# Finding the strain along [100] under uniaxial stress that gives TiAu4 (I4/m) the wanted uniaxial stress

We searched for the strain along [100] under uniaxial stress that brings the uniaxial stress of TiAu4 (I4/m) to 0.4 GPa within 0.1 GPa, calculating each setting with EAM in LAMMPS 22 Jul 2025. Calculations are available only at -1.5, -0.75, +0.75 and +1.5 %, so the answer is limited to these settings.

The first run, at -0.75 %, gives -0.3 GPa. So far the result is too low. Because more stretching needs more tensile stress, the search continued with +1.5 % and obtained 0.7 GPa. By a linear estimate from the last two results the target lies near +0.83 %, so the next run was at +0.75 %, the closest available, giving 0.3 GPa. This is within the tolerance, which ends the search after three runs.